For ZrTi6PtSi8 (Pm), we look for the pressure giving a lattice parameter a of 4.98 Å, accepting results within 0.01 Å. The calculations use PET-OMAD-S in UPET. Runs are possible at 0, 2.5, 5 and 7.5 GPa and at no other setting.

We start at 0 GPa, which gives 5.01 Å.

At this point the result is too high. It is known that pressure usually shortens the lattice parameters, so the search moves to 2.5 GPa, obtaining 4.98 Å.

This meets the target of 4.98 Å within the tolerance, which concludes the search.